For SiO2 (P6_3/mmc), we search for the biaxial strain in the (0001) plane that gives a volume per atom of 17.41 Å³, within 0.05 Å³. Each run uses PET-OMat-S+D3(BJ) in UPET 0.3.1. We pick the answer from -2.4, -1.2, 0, +1.2 and +2.4 %, because those are the only settings we can run.

Starting at 0 %, we obtain 17.17 Å³. So far the result is too low. We know that stretching a crystal usually gives it more volume, so the next run uses +2.4 % and gives 17.70 Å³.

A straight line through the last two runs reaches the target at about +1.1 %. The nearest available setting is +1.2 %, which gives 17.43 Å³. That is within the tolerance, so no further runs are needed.

All runs from this page appear in the following table in the order in which they were made.

<table>
<tr><th>strain (%)</th><th>volume per atom (Å³)</th></tr>
<tr><td>0</td><td>17.17</td></tr>
<tr><td>2.4</td><td>17.70</td></tr>
<tr><td>1.2</td><td>17.43</td></tr>
</table>